Finding the pressure that gives SeC (Pnma) a set band gap

Task: find the pressure at which the band gap of SeC (Pnma) reaches 2.876 eV within 0.040 eV, using mBJ calculations in VASP. The crystal structures were relaxed beforehand with r2SCAN+D3(BJ). Only the settings 0, 0.5, 1 and 1.5 GPa are available for runs.

A first run at 0 GPa yields 3.232 eV. Since the first run, at an end setting, already gave a value that is too high, only one side is left. Next: 1 GPa, giving 2.622 eV. Drawing a straight line through the last two results gives roughly 0.58 GPa. The closest setting, 0.5 GPa, yields 2.903 eV. This is within the tolerance of the target, so the search ends.